We look for a crystal among 10 crystals of space group C2 that contain oxygen whose maximum zone-centre phonon frequency without LO shift is 1164 cm⁻¹, within 20 cm⁻¹. The maximum zone-centre phonon frequency without LO shift is calculated with SevenNet-l3i5, using SevenNet 0.13.0, for one candidate after the other.

The table below lists the mean atomic mass of each candidate, which is already known.

| candidate | mean atomic mass (u) |
|---|---|
| YTiTa2O8 | 52.2 |
| V2MnCuO7 | 30.2 |
| Si3SnO8 | 27.6 |
| YScTi2O7 | 31.1 |
| Li4YSbO6 | 27.9 |
| Au2AsPO8 | 52.3 |
| SnC2O6 | 26.5 |
| B3SbO6 | 25.0 |
| LaLuNb2O8 | 52.3 |
| Na2TaNbO6 | 41.6 |

Earlier results for crystals of space group C2 that contain oxygen show that those with a higher mean atomic mass mostly have a lower maximum zone-centre phonon frequency without LO shift. We use this to guide the choice of the next candidate.

1. The search starts with YTiTa2O8, which gives 751 cm⁻¹.
2. The value lies below the target. We therefore choose a crystal with a lower mean atomic mass, namely YScTi2O7 (31.1 u), which gives 830 cm⁻¹.
3. The value falls short of the target, so we go to a lower mean atomic mass. For B3SbO6 (mean atomic mass 25.0 u), the result is 1402 cm⁻¹.
4. From a linear estimate, a mean atomic mass of about 27.5 u should hit the target. Of the remaining crystals, Si3SnO8 is closest at 27.6 u, and its result is 1152 cm⁻¹.

This crystal is the one we were looking for, so the search ends after four runs.